This search looks for the pressure giving ZnF2 (rutile) a mean nearest-neighbour distance of 1.9891 Å, with a tolerance of 0.0050 Å. Each run is a PBEsol calculation in Quantum ESPRESSO. Runs can only be done at 0, 4, 8 and 16 GPa. Nothing in between is available.

At 0 GPa the calculation returns 2.0231 Å. Current result too high. Physically, pressure usually brings the atoms closer together. That points towards 8 GPa, which returns 1.9650 Å. On a straight line through the last two results, the target would lie at about 4.7 GPa. The nearest setting to hand is 4 GPa. It gives 1.9905 Å. That is within the tolerance of the target, so the search stops here after three runs.